Which of these 8 crystals that contain cadmium has a band gap of 2.31 eV, within 0.10 eV? We calculate the band gap one candidate at a time with HSE06 in VASP. Before these calculations, the structures had been relaxed with r2SCAN. Here is the mean atomic mass of every candidate, which we know beforehand.

```
candidate                  mean atomic mass (u)
Cd3Hg3Te5Se (P3m1)                          138
RbCdF3 (cubic perovskite)                    51
In2CdSeS3 (P1)                               74
ZnIn4CdO8 (F-43m)                            55
CdSiSbAs (I2_12_12_1)                        84
Mg2Zn2CdTe5 (I-4m2)                          93
CdSnBiSb (I2_12_12_1)                       140
ZnCdSn6Te8 (I4/mmm)                         119
```

The choice follows a trend seen for crystals that contain cadmium. Earlier results show that a higher mean atomic mass mostly comes with a smaller band gap.

The first candidate is Cd3Hg3Te5Se, and its band gap comes out as 0.49 eV.

The result falls short, so we pick Mg2Zn2CdTe5, whose mean atomic mass is lower at 93 u. We get 2.27 eV.

So this crystal is the one we were looking for.